**Finding the biaxial strain in the (0001) plane at which Si3Ge2Sn (P3m1) reaches a set volume per atom**

I want the biaxial strain in the (0001) plane that brings the volume per atom of Si3Ge2Sn (P3m1) to 23.40 Å³, within 0.03 Å³, and I find it through r2SCAN calculations in VASP. In this workflow I am limited to the settings -0.5, 0, +0.5 and +1 %.

I start at -0.5 %, which gives 23.02 Å³.

So far the result has been too low. Stretching a crystal usually gives it more volume, which is why I chose +0.5 % for the next run. The result was 23.39 Å³.

With that, the target is met and no further runs are needed.